Which of 9 crystals that contain tin has a density of 9.317 g/cm³, within 0.090 g/cm³? We calculate the density one candidate at a time with LDA in CP2K 2026.2. The table below gives the known mean atomic mass of each candidate.

| candidate | structure | mean atomic mass (u) |
|---|---|---|
| Sn2P2O7 | P2_1/c | 37.40 |
| GaGeSnSb3Te8 | Pm | 117.65 |
| CaGeSnO5 | C2/c | 38.93 |
| Si3Sn5 | P-43m | 84.73 |
| Ge2SnTe2Se | P1 | 99.69 |
| Mg6HgSn | P4/mmm | 58.14 |
| Hg6Sn2TeSe7 | Pm | 132.58 |
| Ge6Sn2TeSe7 | Pm | 84.60 |
| TiSnTeS3 | P3m1 | 65.06 |

Among crystals that contain tin, a higher mean atomic mass has mostly gone with a higher density in earlier results, which helped direct the search.

1. Starting with TiSnTeS3, the calculated density is 4.945 g/cm³.
2. The value falls short of the target, so the next candidate has a higher mean atomic mass. This is Hg6Sn2TeSe7, with 132.58 u, and it gives 9.379 g/cm³.

This is the crystal that was sought, and the search ends here.